## Setting the mean nearest-neighbour distance of WMoN2 (P-3m1) by varying the biaxial strain in the (0001) plane

We ask at which biaxial strain in the (0001) plane the mean nearest-neighbour distance of WMoN2 (P-3m1) reaches 2.189 Å, within 0.001 Å. We answer this with PBE+rVV10L calculations in VASP 6.6.1. Calculations are available only at 0, +1.2, +2.4 and +3.6 %.

The initial setting is 0 %. It yields 2.181 Å. The current result is too low. It is known that stretching a crystal usually moves its atoms apart. This points to +1.2 %, which yields 2.189 Å. It matches 2.189 Å within the tolerance. The search ends after two runs.